### A target bulk modulus among crystals that contain carbon

Among 14 crystals that contain carbon, the aim is to find one with a bulk modulus of 218 GPa, within 8 GPa, calculating one candidate at a time with PET-MAD-S 1.6 in UPET 0.3.1.

Listed in the following table is the formation energy of each candidate, as obtained in earlier calculations.

```
candidate    structure  formation energy (eV/atom)
Ti4NbRuC3N3         Pm                     -1.0911
Zr5CN4            R-3m                     -1.8201
Ta3Nb3C2N           P3                     -0.7942
Ge5Sn4C            R3m                      0.4117
Ge2SnC3             Cc                      0.5098
SiSnC2            P3m1                      0.3708
NbC          NiAs type                     -0.6185
TiSi2C3         P6_3mc                     -0.2601
ZrTi2VC4          Pmmm                     -0.8812
Hf3MoC4           R-3m                     -0.8408
HfSiC2           P-4m2                     -0.1477
TaC            WC type                     -0.2871
Ge9C               R3m                      0.2707
Nb2VCN2             C2                     -1.0290
```

Within crystals that contain carbon, earlier results show that the bulk modulus is mostly lower where the formation energy is higher. This tendency guides the selection.

1. With HfSiC2 as the first candidate, the result is 170 GPa.
2. To bring the value up, the next candidate is NbC, whose formation energy is lower at -0.6185 eV/atom. The result is 304 GPa.
3. According to a linear estimate from the last two results, the target lies at a formation energy of about -0.3163 eV/atom. Among those left, TaC is nearest (-0.2871 eV/atom) and gives 221 GPa.

With this result inside the tolerance, the search among crystals ends after three runs.